**Search over biaxial strain in the (0001) plane for a set refractive index in HfS2 (CdI2 type)**

Target: a refractive index of 2.92 for HfS2 (CdI2 type), within 0.01. The setting varied is biaxial strain in the (0001) plane, and each run uses PBE+D3(BJ) in VASP 6.6.1. Runs can be performed only at -2, -1, 0, +1 and +2 %.

At 0 %, the first result is 3.01.

This is too high, and one run does not show which way to move, so a second run is made at +1 %. It gives 2.96.

By a linear estimate the target lies at about +1.8 %. The nearest setting is +2 %, and it returns 2.92.

This is within the tolerance, so the search ends.